Which of 10 point defects in crystals that contain nitrogen has a change in volume per atom of 4.01 %, within 0.20 %? The change in volume per atom is calculated for one candidate at a time. The calculations use PBE in VASP 6.6.1.

Each candidate's distance to the site's neighbours comes from an earlier calculation. The table gathers these values.

```
candidate   crystal structure                      defect  mean distance to neighbours (Å)
TaMoN                  P4/nmm                       25% W                           2.2161
ZrMoN2                  P-6m2  Cl-doped, cell of 36 atoms                           2.5933
Al3Ga2InN6                 Cm  Si-doped, cell of 24 atoms                           1.7933
Sc3InN4                  C2/m  Sn-doped, cell of 32 atoms                           2.2579
HfN                 rock salt   C-doped, cell of 32 atoms                           2.2520
Nb2W3C2N3               P-6m2   P-doped, cell of 40 atoms                           2.3446
Al2GaN3                    Pm  In-doped, cell of 24 atoms                           2.1107
ZrTiN2                   C2/m                      25% Nb                           2.2255
Sc2AlIn2N5               Imm2                       20% O                           2.3658
In2AsN                   P3m1                      25% Si                           2.6041
```

Earlier results for point defects in crystals that contain nitrogen show a trend. Those with a larger distance to the site's neighbours mostly have a larger change in volume per atom. This guides the choice.

In2AsN with 25% Si is calculated first. The result is 6.87 %.

The result is above the target. A crystal with a smaller distance to the site's neighbours is needed. P-doped Nb2W3C2N3 has a distance to the site's neighbours of 2.3446 Å, and it gives 2.09 %.

Draw a straight line through the last two results. It reaches the target near a distance to the site's neighbours of 2.4488 Å. The closest remaining candidate is Sc2AlIn2N5 with 20% O, with 2.3658 Å. Its result is 4.00 %.

The search ends here. This crystal is the one sought.